This brief searches 15 crystals of three elements for one whose band gap is 2.560 eV, to within 0.100 eV. Each candidate is calculated in turn with PBE+D3(BJ), using CP2K 2026.2. Structural relaxation was done beforehand, with PBE.

For every candidate, the mean atomic mass is known in advance and given below.

| candidate | structure | mean atomic mass (u) |
|---|---|---|
| SiGeO4 | P-42_1m | 27 |
| Zn2CuO3 | P6_3mc | 40 |
| SiGe5N8 | R-3m | 36 |
| Al4SbAs3 | P-43m | 57 |
| Al4GaAs5 | R3m | 55 |
| In2AsP | R3m | 84 |
| CdHg4Se5 | I-4m2 | 131 |
| Cu2AgSn | Heusler | 88 |
| Ga2In3As5 | Cm | 86 |
| Ga2InSb3 | Imm2 | 103 |
| Li3AsO4 | Pmn2_1 | 20 |
| GaAlP2 | R3m | 40 |
| Ag2BrCl | P4/mmm | 83 |
| MgHg2O3 | Cmc2_1 | 79 |
| LaGaSe3 | R3c | 89 |

For crystals of three elements, earlier results suggest that the mean atomic mass and the band gap tend to move in opposite directions. Candidates with a higher mean atomic mass are therefore expected to have a smaller band gap.

The first candidate is Li3AsO4, and its band gap comes out as 4.115 eV. Too high. A higher mean atomic mass should help, so Al4SbAs3 (57 u) comes next and yields 0.740 eV. A linear estimate based on the last two results points to a mean atomic mass of about 37 u, and SiGe5N8, the nearest remaining candidate at 36 u, yields 2.102 eV. Next comes SiGeO4, whose mean atomic mass of 27 u is closest to the linear estimate of 29 u. Its result is 2.496 eV. With this result, the search has found its crystal after four runs.